**Selecting from crystals of two elements for a required transverse speed of sound**

The aim is to find which of 13 crystals of two elements has a transverse speed of sound of 1.52 km/s to within 0.07 km/s. Candidates are taken one at a time and calculated with MACE-MPA-0 in MACE. The candidates and their volume per atom, as known from earlier calculations, are these:

| candidate | structure | volume per atom (Å³) |
|---|---|---|
| In2O3 | R-3c | 13.236 |
| AcLa | P4/mmm | 41.064 |
| MnPt3 | Cu3Au type | 15.166 |
| Ga4C3 | R-3m | 12.435 |
| AgMo3 | Cu3Au type | 15.939 |
| Co3Rh | Cu3Au type | 11.983 |
| LuIn3 | Cu3Au type | 24.299 |
| Cu2Ir | I4/mmm | 12.950 |
| In3Ag2 | P-3m1 | 23.753 |
| GaIr | CsCl type | 14.211 |
| Ni3Cu4 | I4/mmm | 11.522 |
| Co3Cu | Pmmm | 11.218 |
| V6Mo | R-3 | 13.701 |

In crystals of two elements, as earlier results show, the transverse speed of sound mostly decreases as the volume per atom becomes larger. This served as our guide in the search.

1. Our first candidate, MnPt3, gives a transverse speed of sound of 2.28 km/s.
2. Since the value is too high, the next choice is LuIn3, with a larger volume per atom of 24.299 Å³. Its result is 1.80 km/s.
3. To bring the value down, we take AcLa, which has a larger volume per atom (41.064 Å³). This gives 1.51 km/s.

The search stops at AcLa, whose result of 1.51 km/s meets the target. It took three runs in all.